**Selecting from crystals that contain germanium by elastic constant C12**

Which of 13 crystals that contain germanium has an elastic constant C12 of 13.5 GPa, within 3.0 GPa? The elastic constant C12 is calculated with vdW-DF-cx in SIESTA, one candidate at a time.

Each candidate's mean nearest-neighbour distance is known from earlier calculations and appears in the following table.

| candidate | structure | mean nearest-neighbour distance (Å) |
|---|---|---|
| GeSn2 | fluorite | 3.01 |
| GePbO2 | P4mm | 2.17 |
| HfNiGe | half-Heusler | 2.52 |
| GePb | zinc blende | 2.77 |
| CaMgGe | half-Heusler | 2.93 |
| SiGe | zinc blende | 2.42 |
| GePbSeS | R3m | 2.83 |
| SrMgGe | half-Heusler | 3.04 |
| GePbO2 | P4/nmm | 2.20 |
| GeSnPb2 | P-4m2 | 2.83 |
| Mg2Ge | antifluorite | 2.78 |
| GeSnO2 | P4mm | 2.15 |
| ZnGeN2 | R3m | 1.89 |

For crystals that contain germanium, earlier results show that the elastic constant C12 is mostly lower when the mean nearest-neighbour distance is larger, so the next candidate is chosen with that in mind.

The search starts with ZnGeN2, which gives 118.9 GPa.

That is too high, so a crystal with a larger mean nearest-neighbour distance comes next: GeSn2, with 3.01 Å. It gives 43.7 GPa.

That lies above the target. Choosing a larger mean nearest-neighbour distance leads to SrMgGe, at 3.04 Å, which gives 12.5 GPa.

This crystal is the one that was looked for, so the search ends here.